Which strain along [001] under uniaxial stress gives In4CuAg (I422) a mean nearest-neighbour distance of 2.834 Å? The tolerance is 0.001 Å. Runs with vdW-DF-C09 in SIESTA settle this. Runs are available only at the following settings: 0, +1, +2 and +3 %.

At 0 % the result is 2.828 Å. The value so far is too low. It is known that stretching a crystal usually moves its atoms apart. The next setting is chosen on the side this points to. That setting is +2 %. It gives 2.841 Å.

Drawing a straight line through the last two results gives about +0.9 %. The closest setting available is +1 %. It yields 2.834 Å. This is close enough to the target. No further runs are needed.

The runs are summarized below. The rows follow the sequence of calculations.

\begin{tabular}{lr}
\hline
strain (\%) & mean nearest-neighbour distance (Å) \\
\hline
0 & 2.828 \\
2 & 2.841 \\
1 & 2.834 \\
\hline
\end{tabular}